### Which of the sheets that contain sulfur has the wanted electron affinity

The task is to find a crystal with an electron affinity of 6.52 eV, within 0.09 eV, among 12 sheets that contain sulfur. Each candidate is calculated separately with rev-vdW-DF2 in VASP.

Earlier calculations give the band gap of every candidate. These values are collected in the following table.

\begin{tabular}{lrr}
\hline
candidate & form & band gap (eV) \\
\hline
Sb2S2O & 2 layers & 1.467 \\
Cu2WS4 & 4 layers & 1.507 \\
ZnPS3 & 2 layers & 2.033 \\
SnSO4 & 2 layers & 3.851 \\
ZrSnS4 & 2 layers & 0.209 \\
HfS2 & 3 layers & 1.097 \\
WS3 & single layer & 1.060 \\
Hf4TiSnS12 & single layer & 0.457 \\
Bi2Sb2Te5S & 2 layers & 0.416 \\
Pt2SnS6 & 2 layers & 1.237 \\
HfSnS4 & 2 layers & 0.203 \\
PtSn2S6 & single layer & 1.418 \\
\hline
\end{tabular}

Among sheets that contain sulfur, a larger band gap has in earlier results mostly gone together with a smaller electron affinity. The search draws on this tendency. For Hf4TiSnS12, the first candidate, the calculation yields 6.05 eV. Since the value is too low, the next candidate should have a smaller band gap. For ZrSnS4 (0.209 eV), the result is 6.48 eV. With this result the target is met within the tolerance. This crystal is the answer, and the search took two runs.